Problem: which of 9 films that contain ruthenium has a density of states near the Fermi level of 0.877 states/eV per atom, within 0.020 states/eV per atom? The density of states near the Fermi level is calculated with PBE in the unnamed code, one candidate at a time.

Previous calculations provide the mean nearest-neighbour distance of all candidates. They are collected in the following table.

| candidate | crystal structure | film | mean nearest-neighbour distance (Å) |
|---|---|---|---|
| PtRu2(001) | Immm | 8.3 Å | 2.62 |
| Ru3W3S2O10(100) | – | 10 Å, S at the surface | 1.98 |
| RuW2Mo(001) | – | 9 Å, Ru at the surface | 2.63 |
| CuAuPtRu(110) | Pmm2 | 6.7 Å | 2.64 |
| FeCo5Ru(100) | – | 8 Å, Ru at the surface | 2.44 |
| Zr3RuW2Si3(010) | Amm2 | 6.1 Å | 2.58 |
| LuRu2Si2(100) | I4/mmm | 8.3 Å | 2.50 |
| VRuN(100) | I-4m2 | 8.1 Å | 2.00 |
| AlRu(110) | CsCl type | 8.5 Å | 2.59 |

Among films that contain ruthenium, a larger mean nearest-neighbour distance has mostly gone with a higher density of states near the Fermi level in earlier results. The search uses this as a guide.

The first candidate is RuW2Mo(001). Its density of states near the Fermi level comes out at 1.074 states/eV per atom. To lower the result, LuRu2Si2(100) is taken next, with a smaller mean nearest-neighbour distance of 2.50 Å. It gives 0.688 states/eV per atom. Linear estimate: mean nearest-neighbour distance about 2.56 Å. Nearest remaining candidate: Zr3RuW2Si3(010), 2.58 Å. Result: 0.876 states/eV per atom. This crystal meets the target 0.877 states/eV per atom within the tolerance, so it is the one sought. The search ends after three runs.